To identify a crystal with a density of 2.105 g/cm³ (tolerance 0.200 g/cm³) among 10 crystals of space group P6/mmm that contain carbon, PBEsol calculations were run in VASP for one candidate at a time. The table below lists the mean atomic mass, known in advance for each candidate.

```
candidate  mean atomic mass (u)
LiHgC12                      25
PdC6                         25
CsC8                         25
ZrC2                         38
NiC6                         19
MgCdC12                      20
TiC2                         24
ZnC6                         20
KC8                          15
HfC2                         68
```

Earlier results for crystals of space group P6/mmm that contain carbon showed that those with a higher mean atomic mass mostly had a higher density. This guided the choice of candidates. The search began with ZrC2, which gave 6.778 g/cm³. The next candidate, NiC6, was chosen for its lower mean atomic mass of 19 u, because the previous value was too high. It gave 3.805 g/cm³. The value was above the target. A crystal with a lower mean atomic mass, KC8 at 15 u, was calculated next and yielded 2.009 g/cm³. This crystal was therefore the one sought, and the search ended.